### Selecting one of the films with (001) faces by its ionisation energy

We have 14 films with (001) faces. We want one whose ionisation energy is 7.28 eV, give or take 0.20 eV. The ionisation energy comes from HSE06@PBE calculations in GPAW, one crystal after another. The crystal structures were relaxed beforehand with PBE.

Earlier calculations give the band gap of each candidate:

| candidate | crystal structure | film | band gap (eV) |
|---|---|---|---|
| MgSiO3(001) | Pnma | 9.7 Å | 5.2 |
| PbTe(001) | rock salt | 9.8 Å | 1.2 |
| Hf3W2O10(001) | – | 8 Å, W at the surface | 1.5 |
| YN(001) | rock salt | 7.4 Å | 1.5 |
| RbH(001) | rock salt | 12.1 Å | 3.6 |
| Si2Ge(001) | C2/m | 22.5 Å, H-capped | 1.2 |
| MgGeO3(001) | C2/c | 7.7 Å | 3.5 |
| TeO2(001) | P2_12_12_1 | 13.2 Å | 4.2 |
| SnF2(001) | P4_12_12 | 10.6 Å | 4.4 |
| Li2SO4(001) | P2_1/c | 8.0 Å | 7.4 |
| GeSnO4(001) | P2_1/c | 7.5 Å | 2.1 |
| HfSiO4(001) | P2_1/c | 7.5 Å | 4.9 |
| HfO2(001) | Pbca | 10.2 Å | 5.3 |
| Na3AsS4(001) | P-42_1c | 18.0 Å | 2.7 |

Earlier results for films with (001) faces show that a larger band gap mostly goes with a higher ionisation energy. This guides the choice. First candidate: YN(001). Result: 3.91 eV. The result is below the target. Next: a crystal with a larger band gap, namely HfO2(001) (5.3 eV). Result: 8.43 eV. From a straight line through the two most recent points, a band gap of about 4.3 eV is expected to meet the target. Among those left, TeO2(001) (4.2 eV) is nearest, and its result is 7.82 eV. A straight line through the last two results puts the target at a band gap of about 3.2 eV. Of the remaining candidates, MgGeO3(001) comes nearest (3.5 eV). It gives 7.80 eV. Since the result is too high, we choose a crystal with a smaller band gap. This is Na3AsS4(001), at 2.7 eV. Its result is 6.64 eV. The search ends here without a match. The results so far and the search rule place the wanted band gap between 2.7 eV and 3.5 eV. No untried candidate falls in that range. The closest result is that of MgGeO3(001), at 7.80 eV.